For C (P6_3/mmc), the biaxial strain in the (0001) plane is sought that gives a Poisson's ratio of 0.2043, with a tolerance of 0.0020. All runs use rev-vdW-DF2 in Quantum ESPRESSO. Only the settings -0.5, 0, +0.5 and +1 % are available for the calculations.

Starting at +0.5 %, the calculation yields 0.1903.

The result lies below the target. A single run cannot indicate the direction of change, so a second is made at −0.5 %, returning 0.2179.

Drawing a straight line through the two latest results puts the target near −0.01 %, so the next run is at 0 %. It gives 0.2038.

The result agrees with the target of 0.2043 to within the tolerance, so the search is complete after three runs.